To find the share of Sb replaced by As at which the formation energy of Al3InSb4 (P-43m) is -0.2466 eV/atom, within 0.0100 eV/atom, I ran a series of calculations with PBE in VASP. Runs are possible only at 0, 25, 50, 75 and 100 %, so that is the set of settings to choose from.

At 75 %, the first calculation came out at -0.3227 eV/atom. It was too low, and without a second point I had no idea which way to go, so I ran 25 % as well, giving -0.1929 eV/atom. A straight line through the last two runs reaches the target at about 46 %, and the nearest setting available is 50 %, which gave -0.2502 eV/atom. Since this lies within the tolerance, the search was complete after three runs.